For ZnCd3Te3S (Amm2), we search for the share of Te replaced by Se that brings the volume per atom to 29.912 Å³, within 0.300 Å³. Each run uses PET-OMat-S+D3(BJ) in UPET. Only the settings 0, 33.3, 66.7 and 100 % are available for a run, and the search stays within them.

A first run at 100 % returns 26.202 Å³. The search starts at the end of the available range, but the value there is too low. As a result, every remaining candidate lies on one side, and 66.7 % comes next. It yields 27.627 Å³. A linear estimate gives about 13 %. Since 0 % is the nearest available setting, we run it and get 30.494 Å³. Since the results at 0 % and 66.7 % bracket the target, we try 33.3 %, which lies between them, and obtain 29.056 Å³. Between 0 % and 33.3 %, which sit next to each other among the settings, the result crosses 29.912 Å³. Neither value lies within the tolerance, so the search ends without a match. 0 % gives the nearest result, 30.494 Å³. Interpolating linearly, the target falls at about 13 %.